Selection of a crystal with a target elastic constant C33 from crystals that contain indium

Calculations with MACE-MPA-0 in MACE are used to identify which of 10 crystals that contain indium has an elastic constant C33 of 159.67 GPa, within 7.00 GPa. The candidates are treated one at a time.

For each candidate, the volume per atom has been obtained in earlier calculations. These values are as follows.

| candidate | structure | volume per atom (Å³) |
|---|---|---|
| Zn2GaIn3O8 | R-3m | 12.62 |
| LiInS2 | R-3m | 19.02 |
| LaIn2BO6 | R32 | 13.15 |
| Ga2InB2P5 | I-4m2 | 17.62 |
| Al2GaInO6 | P-6m2 | 11.22 |
| GaIn4Sb5 | R3m | 34.85 |
| SrMnIn2 | I4/mmm | 26.75 |
| LaSc2InO6 | R3 | 14.59 |
| In2Ni3Cu3 | R-3m | 13.72 |
| Ti4AlInO2 | P-6m2 | 13.63 |

Among crystals that contain indium, a larger volume per atom has mostly gone with a lower elastic constant C33 in earlier results, and the search makes use of this.

For SrMnIn2, the first candidate, the calculated elastic constant C33 is 30.15 GPa. The result lies below the target. Moving to a smaller volume per atom, the next candidate is In2Ni3Cu3, at 13.72 Å³, and it gives 236.42 GPa. A straight line through the last two results puts the target at a volume per atom of about 18.57 Å³. Of the remaining candidates, LiInS2 comes nearest (19.02 Å³), and it gives 83.46 GPa. A straight line through the last two results puts the target at a volume per atom of about 16.38 Å³. Ga2InB2P5 comes nearest among those left, at 17.62 Å³. It gives 161.37 GPa. The search is complete, since this crystal meets the target, 159.67 GPa.